This section determines the share of Sr replaced by Ca at which the transverse speed of sound of Sr (fcc) reaches 1.839 km/s, within 0.040 km/s, using PBE calculations in VASP. Calculations are available only at the settings 0, 37.5, 62.5, 75 and 100 %.

The first run, at 0 %, gives 1.515 km/s. The value from the first run, made at the end of the available range, is too low. The search accordingly moves to the settings that remain on one side, beginning with 37.5 %, which gives 1.668 km/s. A linear estimate from the last two results places the target near 79 %. The closest setting available, 75 %, yields 2.004 km/s. The last two runs, joined by a straight line, point to roughly 57 %. At 62.5 %, the closest setting that can be used, the result is 1.864 km/s. This satisfies the tolerance, which concludes the search.